The target is a density of 3.17 g/cm³ (within 0.03 g/cm³) for RbCl (rock salt). Calculations with PET-OMAD-S in UPET locate the required share of Cl replaced by Br. Runs are available at 0, 25, 50, 75 and 100 % and at no intermediate values.

The first run, at 0 %, gives 2.87 g/cm³.

An initial calculation at the limit of the range gave a value below the target. Only settings in one direction are therefore left, and 25 % follows with 3.01 g/cm³.

The linear estimate from the last two runs is about 54 %. At 50 %, nearest to it, the result is 3.15 g/cm³.

This value is within the tolerance, and the search stops here after three runs.